Which of 14 crystals that contain manganese has a volume per atom of 14.67 Å³, to within 0.40 Å³? Each candidate is calculated in turn with PBEsol in VASP 6.6.1.

Each candidate's mean atomic mass is available beforehand and is given in the table.

```
candidate    structure  mean atomic mass (u)
MnIr3         P6_3/mmc                   158
MnCoPdPt5         Pmm2                   149
La2MnAlO6       P4/mmm                    46
Sr4MnCuO6         C2/m                    47
Mn2FeTe3          R-3c                    91
ScMn2         P6_3/mmc                    52
MnPd2As        Heusler                    86
MnFe2O4         spinel                    33
MnZn2Al2Ni3       P4mm                    52
MnFe3Co2        P4/mmm                    57
Ti2MnCrO6           R3                    30
MnSn2           P4/mmm                    97
MnNi2Pt           Cmmm                    92
MnF2            rutile                    31
```

Among crystals that contain manganese, a higher mean atomic mass has mostly gone with a larger volume per atom in earlier results. The search uses this to pick the next candidate.

The first calculation, for Ti2MnCrO6, gives a volume per atom of 10.15 Å³. As the result is too low, the search moves to a higher mean atomic mass, choosing MnPd2As (86 u). This gives 14.79 Å³. This is the crystal that matches 14.67 Å³, so the search finishes here.